The mean nearest-neighbour distance as a criterion for choosing among crystals of space group P-6m2 that contain germanium

We seek, among 15 crystals of space group P-6m2 that contain germanium, a crystal whose mean nearest-neighbour distance is 2.53 Å, to within 0.01 Å. Candidates are calculated one after another with PBEsol in VASP.

The following table gives the known mean atomic mass of each candidate.

| candidate | mean atomic mass (u) |
|---|---|
| Fe2SiGe | 53.10 |
| Pd4SiGe | 87.73 |
| CdGeAs4P2 | 68.33 |
| ZrCo6SiGe5 | 64.31 |
| Co2Pt2SiGe | 101.46 |
| Pd2Ru2SiGe | 85.95 |
| CaHgGeSb2 | 111.36 |
| ZnIn2GeO6 | 46.36 |
| TaPt4Ge | 172.32 |
| Ru2GeO | 72.69 |
| HfCo6Si3Ge3 | 64.17 |
| MgZnGeSb2 | 81.17 |
| Cr2Co2SiGe | 53.76 |
| Ti2VCo2Ge | 56.20 |
| Zr2GeO3 | 50.51 |

Earlier work on crystals of space group P-6m2 that contain germanium shows a common tendency. Those with the higher mean atomic mass mostly also have the larger mean nearest-neighbour distance. The next candidate is chosen with this in mind. We begin with ZnIn2GeO6, which gives 1.96 Å. This is too low, so a crystal with a higher mean atomic mass comes next. It is CaHgGeSb2, with a mean atomic mass of 111.36 u, and it gives 2.81 Å. A straight line through the last two results puts the target at a mean atomic mass of about 89.95 u. Among the remaining candidates, Pd4SiGe comes nearest with 87.73 u, and it gives 2.53 Å. This meets the target of 2.53 Å within the tolerance. The crystal sought has been found after three runs.